Picking a candidate from crystals that contain carbon with a given elastic constant C33

Out of 11 crystals that contain carbon, the goal is one with an elastic constant C33 of 313.9 GPa, within 10.0 GPa. Candidates are calculated one after another with PET-MAD-S 1.6 in UPET. Previous calculations have already provided the formation energy of all candidates, as shown here:

| candidate | structure | formation energy (eV/atom) |
|---|---|---|
| HfTi3C4 | P4/mmm | -1.034 |
| TaVCN | P4/mmm | -0.888 |
| HfTi2C3 | I4/mmm | -1.037 |
| Nb3Al3C5 | P6_3/mmc | -0.441 |
| Ti2GaC | R-3m | -0.875 |
| Ti2V2WC5 | R3m | -0.641 |
| ZrHfCN | P-6m2 | -1.418 |
| Ta4MoC5 | R-3m | -0.569 |
| Nb2MoCN2 | P3m1 | -0.902 |
| GePb3C2 | P3m1 | 1.143 |
| Ti4TaC2N3 | R3m | -1.518 |

Looking at earlier results for crystals that contain carbon, the ones with a higher formation energy mostly show a lower elastic constant C33, so the formation energy serves as a guide in the choice.

First up is ZrHfCN, with an elastic constant C33 of 486.9 GPa. To bring the value down, the next candidate needs a higher formation energy. That is Ti2V2WC5, with -0.641 eV/atom, which gives 449.3 GPa. We are above the target, so I chose Ta4MoC5, which has a higher formation energy (-0.569 eV/atom). The calculation gives 383.5 GPa. Too high. A higher formation energy should help, so Nb3Al3C5 is next, with a formation energy of -0.441 eV/atom, and it gives 313.4 GPa. So this crystal is the one, found after four runs.